Matching a wanted Debye temperature within crystals of space group P2_1/c

Which of 13 crystals of space group P2_1/c has a Debye temperature of 663.7 K, within 10.0 K? We calculate the Debye temperature one candidate at a time with PET-MAD-S 1.6 in UPET. The table lists the mean nearest-neighbour distance for each candidate, taken from earlier calculations.

<table>
<tr><th>candidate</th><th>mean nearest-neighbour distance (Å)</th></tr>
<tr><td>Na3LuF6</td><td>2.1610</td></tr>
<tr><td>ZnSiN2</td><td>1.7973</td></tr>
<tr><td>Na3YF6</td><td>2.1898</td></tr>
<tr><td>WMoO4</td><td>1.9640</td></tr>
<tr><td>BeCuN</td><td>1.7298</td></tr>
<tr><td>BeInN</td><td>1.8834</td></tr>
<tr><td>BaBeS4</td><td>2.3117</td></tr>
<tr><td>BeAgN</td><td>1.8389</td></tr>
<tr><td>AuP2</td><td>2.2591</td></tr>
<tr><td>RuSb4</td><td>2.6704</td></tr>
<tr><td>HfWO4</td><td>2.0008</td></tr>
<tr><td>CdSb4</td><td>2.8576</td></tr>
<tr><td>Al4RuOs</td><td>2.5746</td></tr>
</table>

For crystals of space group P2_1/c, earlier results link a larger mean nearest-neighbour distance to a lower Debye temperature in most cases. Candidates are picked with this in mind.

The first result, for BaBeS4, is 297.4 K.

Too low. The next choice is ZnSiN2, whose mean nearest-neighbour distance of 1.7973 Å is smaller, and its result is 667.6 K.

This is within the tolerance, so this crystal is the one sought.